Tuning the volume per atom of Ga2AsP (P3m1): a search over pressure

This entry records a search for the pressure that brings the volume per atom of Ga2AsP (P3m1) to 20.65 Å³, with a tolerance of 0.05 Å³. Each run uses r2SCAN in GPAW. The settings open to calculation are limited to 0, 1.5, 3 and 4.5 GPa.

The search begins at 0 GPa, which gives 21.70 Å³. At this stage the result is too high. It is known that pressure lowers the volume per atom, so the search moved to 3 GPa, which gave 20.97 Å³.

A straight line through the last two runs reaches the target at about 4.3 GPa. The nearest available setting is 4.5 GPa, which gives 20.65 Å³. As this is within the tolerance around the target, the search ends.

All runs described above are listed below in the order in which they were carried out.

```
pressure (GPa)  volume per atom (Å³)
0                              21.70
3                              20.97
4.5                            20.65
```